Tuning the maximum atomic spin moment of Ti2FeS4 (spinel) by pressure

Using r2SCAN in VASP 6.6.1, we search for the pressure that gives Ti2FeS4 (spinel) a maximum atomic spin moment of 2.75 μB, within 0.01 μB. We took the crystal structures as relaxed beforehand with PBEsol. Calculations were possible only at 0, 2, 4 and 6 GPa.

Starting with 0 GPa, we get 2.84 μB.

Because the starting setting was already at the edge of the range, a result that is too high leaves the search with only one direction to move in. Trying 2 GPa next gives 2.75 μB.

Since the result now agrees with the target within the tolerance, no further runs are needed.